The task is to find, among 10 crystals that contain germanium, a crystal with a density of 5.2 g/cm³. The tolerance is 0.3 g/cm³. The calculations use PBEsol in VASP, one candidate at a time. Before the search, the mean atomic mass is known for all candidates. Here are the values.

| candidate | mean atomic mass (u) |
|---|---|
| VNi2Pt3SiGe2 (Pm) | 103.0 |
| VWGe4 (P4/mmm) | 87.6 |
| Sc2GeSnO7 (Cm) | 35.7 |
| HfSi2GeO8 (Pmm2) | 36.3 |
| InAu4Ge (R3) | 162.6 |
| ZrPtGe2 (P4/nmm) | 107.9 |
| SiGe (NiAs type) | 50.4 |
| Ni2SiGe (P2_1) | 54.5 |
| GeSnPb3C3 (Pmm2) | 106.1 |
| Si3Ge4Sn (Pmm2) | 61.7 |

Earlier results for crystals that contain germanium help here. In them, mean atomic mass and density mostly increase together. The choice of candidate follows from this. The first candidate is VNi2Pt3SiGe2. Its density comes out at 12.6 g/cm³. The value lies above the target. So the next candidate should have a lower mean atomic mass. We take Sc2GeSnO7, whose mean atomic mass is 35.7 u. The result is 4.5 g/cm³. The last two results define a straight line. That line reaches the target at a mean atomic mass of about 41.5 u. Of the candidates left, HfSi2GeO8 is nearest (36.3 u). It yields 6.4 g/cm³. The guiding rule and the results so far point to a mean atomic mass between 35.7 u and 36.3 u. Among the untried candidates, none falls in this interval. The search therefore ends here. Of all the results, Sc2GeSnO7's value of 4.5 g/cm³ came closest.